Matching a set mean nearest-neighbour distance within a group of crystals of 5 elements

Calculations with r2SCAN in VASP 6.6.1 search 12 crystals of 5 elements for a mean nearest-neighbour distance of 2.47 Å, within 0.03 Å. One candidate is calculated at a time.

The table below gives the known mean atomic mass of every candidate.

```
candidate      structure  mean atomic mass (u)
BaCSNCl           P2_1/m                    46
GaIn3Sb2AsP         Pmm2                    95
Ta2Nb2RuMoN6         P-6                    69
Al2GaIn2Sb4As         C2                    92
Ba2Ca2Cu3HgO8     P4/mmm                    55
Sc3ZnGaCdO8          R3m                    36
ZrSi4Ge2SnO16         Cm                    30
Zn2Cd2TeSeS2          Pm                    78
RbKInCuCl6         F-43m                    52
Mg2Ge2SeC2S         Fmm2                    41
Al3Ga3SbAs3P2       P31m                    58
Li2HgSnSe3S           Cm                    75
```

In crystals of 5 elements, the mean atomic mass and the mean nearest-neighbour distance mostly rise together, as earlier results show. Those with a higher mean atomic mass thus tend to have a larger mean nearest-neighbour distance. This guided the search.

The first calculation, for Mg2Ge2SeC2S, gives 2.12 Å. This falls short of the target. Ta2Nb2RuMoN6 is chosen next, since its mean atomic mass of 69 u is higher. The result is 2.06 Å. The result for Ta2Nb2RuMoN6 moved away from the target. This goes against the rule of thumb. The mean atomic mass is not all that counts. The search continues. Since the value is too low, we pick a candidate with a higher mean atomic mass. That is GaIn3Sb2AsP, at 95 u, which yields 2.59 Å. A straight line through the two latest results points to a mean atomic mass near 89 u. Al2GaIn2Sb4As has a mean atomic mass of 92 u, the closest among those left. The result is 2.66 Å. For Al2GaIn2Sb4As, the value went the wrong way. So the mean atomic mass alone does not decide the result. The search goes on. Since the result lies above the target, we turn to a crystal with a lower mean atomic mass, namely Zn2Cd2TeSeS2 at 78 u. It gives 2.46 Å. This crystal is the one sought. The search needed five runs in total.